Search among crystals of space group R3m for a wanted Young's modulus

Among 14 crystals of space group R3m, we looked for a crystal with a Young's modulus of 65.1 GPa, within 10.0 GPa. Each candidate was calculated separately with PET-OMat-S in UPET.

For each candidate, the mean nearest-neighbour distance was available from previous calculations. These values are listed here.

| candidate | mean nearest-neighbour distance (Å) |
|---|---|
| Ta3Co7W3 | 2.509 |
| Y3Sc3GaN7 | 2.306 |
| Si11GeC2 | 2.173 |
| MgCd4Te4Se | 2.799 |
| Al3In2Sb4P | 2.643 |
| Hf2NbMoC4 | 2.255 |
| CdSnTe3 | 3.012 |
| AlB3As2P2 | 2.062 |
| MgSnTeSe | 2.923 |
| InBAsP | 2.156 |
| Ti3Mo2C2N3 | 2.127 |
| ZrHfN2 | 2.122 |
| VCu3SeS3 | 2.265 |
| Sc4Al2InN7 | 2.193 |

Among crystals of space group R3m, earlier results indicated that the Young's modulus was mostly lower where the mean nearest-neighbour distance was larger. The search was guided by this.

1. We started with InBAsP, which gave 105.6 GPa.
2. That was too high, so a crystal with a larger mean nearest-neighbour distance came next: Hf2NbMoC4, whose mean nearest-neighbour distance was 2.255 Å. It gave 430.7 GPa.
3. With Hf2NbMoC4, the result moved away from the target although the rule of thumb suggested otherwise, so the mean nearest-neighbour distance was not the only factor at work. The search continued. With the result too high, we chose CdSnTe3, whose mean nearest-neighbour distance of 3.012 Å was larger. Its calculation gave 30.2 GPa.
4. The last two results, joined by a straight line, suggested a mean nearest-neighbour distance of about 2.946 Å. The next run was therefore for MgSnTeSe, at 2.923 Å, and gave 51.5 GPa.
5. A straight line through the last two results put the target at a mean nearest-neighbour distance of about 2.866 Å. Of the candidates left, MgCd4Te4Se came nearest, at 2.799 Å, and it gave 34.4 GPa.
6. Against expectation from the rule of thumb, the value for MgCd4Te4Se moved away from the target, so other factors besides mean nearest-neighbour distance played a part. The search was continued. Since the value was too low, the next candidate had a smaller mean nearest-neighbour distance. This was Al3In2Sb4P, with a mean nearest-neighbour distance of 2.643 Å, and it gave 58.9 GPa.

This crystal met the requirement, and no further candidates were checked.